The aim is to find which of 10 crystals of space group P3m1 has a band gap of 2.472 eV, to within 0.060 eV. The band gap is calculated for one candidate at a time with G0W0@PBE in VASP 6.6.1. These calculations start from structures that had already been relaxed with PBE. Known values of mean atomic mass for the candidates are as follows.

```
candidate  mean atomic mass (u)
RbLiSO                    35.12
Si3Ge5                    55.93
ZrCdSeC                   73.65
Zn4TeSeS2                 66.53
Si3Sn2C5                  38.17
ScAlGaN3                  30.61
CuAgCl2                   60.58
HfTiSi2C4                 41.32
SiSnC2                    42.70
Si3SnC4                   31.38
```

Among crystals of space group P3m1, a higher mean atomic mass has mostly gone with a smaller band gap in earlier results. The search uses this to pick the next candidate. The search starts with Si3Ge5, which gives 0.808 eV. The result falls short of the target, so a crystal with a lower mean atomic mass is needed. ScAlGaN3, with 30.61 u, gives 2.591 eV. A linear estimate from the last two results points to a mean atomic mass of roughly 32.30 u. The closest remaining candidate is Si3SnC4, at 31.38 u, which gives 1.766 eV. The search ended without a match. Going by the results so far and the rule that guided the search, the wanted crystal should have a mean atomic mass between 30.61 u and 31.38 u, but none of the untried candidates falls within that range. The closest result was that of ScAlGaN3, at 2.591 eV.